Searching among titanium-doped crystals that contain carbon for a chosen substitution energy

Among 14 titanium-doped crystals that contain carbon, the task is to identify a crystal whose substitution energy equals −0.85 eV within 0.06 eV. Each candidate in turn is calculated with r2SCAN in VASP. Earlier calculations give the distance to the site's neighbours for each candidate, as shown in the following table.

```
candidate  crystal structure                      defect  mean distance to neighbours (Å)
Zr2TaC2N              I4/mmm  Ti-doped, cell of 30 atoms                             2.25
Hf4CN3                 Pm-3m  Ti-doped, cell of 32 atoms                             2.27
HfTaNbC3                I4mm  Ti-doped, cell of 30 atoms                             2.24
ZrHfCN                  P3m1  Ti-doped, cell of 36 atoms                             2.26
ZrNbC2                  R-3m  Ti-doped, cell of 28 atoms                             2.24
Hf4C3N                 Pm-3m  Ti-doped, cell of 32 atoms                             2.26
MoC                 P6_3/mmc  Ti-doped, cell of 32 atoms                             2.22
ZrNb2CN2                Immm  Ti-doped, cell of 30 atoms                             2.20
VC                 rock salt  Ti-doped, cell of 32 atoms                             2.10
Zr2CS               P6_3/mmc  Ti-doped, cell of 32 atoms                             2.22
Nb4Al2CN               P-3m1  Ti-doped, cell of 32 atoms                             2.12
TaC                rock salt  Ti-doped, cell of 54 atoms                             2.23
HfNb3C4                 R-3m  Ti-doped, cell of 32 atoms                             2.24
ZrTa2C3                P-3m1  Ti-doped, cell of 24 atoms                             2.26
```

Among titanium-doped crystals that contain carbon, earlier results show that those with a larger distance to the site's neighbours mostly also have a higher substitution energy. This trend guided the choice of candidates.

1. The first calculation is made for Ti-doped Hf4C3N and gives 0.45 eV.
2. With the result too high, Ti-doped Nb4Al2CN is chosen next for its smaller distance to the site's neighbours of 2.12 Å. It gives −0.62 eV.
3. This is too high, so a crystal with a smaller distance to the site's neighbours is tried next: Ti-doped VC, whose distance to the site's neighbours is 2.10 Å. It gives −0.87 eV.

This crystal therefore meets the target of −0.85 eV, and no further candidates need to be examined.